**Biaxial strain in the (001) plane needed for a chosen in-plane stress in NbWSi2Ge2 (Cm)**

At what biaxial strain in the (001) plane does the in-plane stress of NbWSi2Ge2 (Cm) reach 2.596 GPa, within 0.600 GPa? Calculations with SevenNet-l3i5 in SevenNet 0.13.0 were used to find out. Bear in mind that we can only look at -2, -1, +1 and +2 %, since those are the settings for which runs can be done here.

At -2 %, the starting point, the result is -6.295 GPa. The value so far is too low. Since more stretching needs more tensile stress, the next setting to try is +1 %, which gives 2.788 GPa. This is within the tolerance of the target, so the search stops here after two runs. By interpolation between the runs, the value would equal 2.596 GPa at roughly +0.94 %.